The question is at which share of Mg replaced by Zn the band gap of Mg2GeO4 (spinel) reaches 1.43 eV, within 0.08 eV. This is answered by calculations with PBEsol in Quantum ESPRESSO. Only a fixed set of settings can be used for the runs, namely 0, 25, 50, 75 and 100 %.

Starting at 0 %, the result is 3.25 eV. A result that is too high at the edge of the range leaves only one direction open. Accordingly, 25 % was chosen next, giving 2.38 eV. A linear estimate from the last two runs puts the target at about 52 %. The closest setting available, 50 %, was used and gives 2.01 eV. A straight line through the last two runs reaches the target at about 89 %. The nearest available setting is 100 %, which gives 1.47 eV. The result is close enough to the target of 1.43 eV, and four runs were needed in total.